The question is which of 12 crystals that contain tin has a volume per atom of 22.4 Å³, within 0.8 Å³. The volume per atom is calculated with PBEsol in GPAW, one candidate at a time. Each candidate's mean atomic mass is known beforehand and listed here.

```
candidate              mean atomic mass (u)
V2GeSnH2 (Pmm2)                       49.21
Cu2Ag3AuSn2 (Amm2)                   110.64
SnPbBi2O6 (R-3)                       83.99
Au2PdSn2Sb (P-4m2)                   143.26
ZnSn2F6 (Immm)                        46.31
Si3Ge4Sn (P3m1)                       61.69
K2Sn2O3 (R-3m)                        51.94
Cd2Cu2Ag2GeSnSe8 (C2)                 86.92
KSnPBr2 (P-6m2)                       69.72
Zn2GeSnO6 (R3)                        41.81
Mg2Cu2SnSb (Pmn2_1)                   69.36
Ba3Al2Sn2 (Immm)                     100.48
```

Earlier results for crystals that contain tin point to a rule that holds for most of them: a higher mean atomic mass goes with a larger volume per atom. The candidates were picked on that basis.

The search begins with ZnSn2F6, whose volume per atom is 14.8 Å³.

Below the target. SnPbBi2O6 has a higher mean atomic mass, 83.99 u, and gives 16.2 Å³.

The result is below the target, so I took Cu2Ag3AuSn2, with a higher mean atomic mass of 110.64 u. It gives 16.9 Å³.

The value is too low, so a higher mean atomic mass is needed. Au2PdSn2Sb, at 143.26 u, gives 22.7 Å³.

This is the crystal in question. The search is finished after four runs.